A numerical search through crystals of three elements for a wanted minimum direct gap

Using VASP with rev-vdW-DF2, I determine which of 8 crystals of three elements has a minimum direct gap of 1.250 eV, to within 0.100 eV, by calculating one candidate after another. The geometries had been relaxed with HSE06 before I ran these calculations.

For every candidate I already have the mean atomic mass:

```
candidate,mean atomic mass (u)
HfSiO4 (I4_1/amd),45.10
BiVO4 (I4_1/amd),53.99
Sc2TeS2 (Immm),56.33
Ba3Se2S (Immm),100.33
Cd2SnO4 (Pbam),58.22
SrTiO3 (I4/mcm),36.70
LaAlO3 (R-3c),42.78
GaHO2 (Pnma),25.68
```

For crystals of three elements, earlier results show the mean atomic mass and the minimum direct gap mostly moving in opposite directions: a higher mean atomic mass, a smaller minimum direct gap. I choose the candidates with this in mind.

I begin with Cd2SnO4 and obtain a minimum direct gap of 0.583 eV.

The last value is too low. I continue with HfSiO4, whose mean atomic mass of 45.10 u is lower, and get 5.801 eV.

Drawing a straight line through the last two results gives a mean atomic mass of about 56.54 u for the target. Of those left, Sc2TeS2 is closest, at 56.33 u. The result is 1.221 eV.

This is the crystal sought. The search is complete.